Using LDA in VASP 6.6.1, I calculate the volume per atom of one candidate at a time until one of 8 crystals of space group Imm2 reaches 28.44 Å³, within 0.70 Å³. The mean atomic mass of each candidate is already known and is listed below.

| candidate | mean atomic mass (u) |
|---|---|
| ScAl3N4 | 22.7 |
| AlAs | 51.0 |
| BeTe | 68.3 |
| BN | 12.4 |
| MgS | 28.2 |
| MgSe | 51.6 |
| GaSb | 95.7 |
| InAs | 94.9 |

For crystals of space group Imm2, earlier results suggest that the volume per atom is mostly larger where the mean atomic mass is higher. I let this guide the search.

First I calculate AlAs, which gives 22.81 Å³.

Too low, so the next candidate should have a higher mean atomic mass. I pick MgSe, with 51.6 u, which gives 25.45 Å³.

To bring the value up, I go to a crystal with a higher mean atomic mass: BeTe (68.3 u). It gives 21.54 Å³.

The rule of thumb fails for BeTe: its result lies further from the target. So the mean atomic mass is only part of the picture, and I keep searching. Since the value is too low, I choose a crystal with a higher mean atomic mass, namely InAs at 94.9 u. Its result is 28.12 Å³.

That matches the target of 28.44 Å³, and I stop after four runs.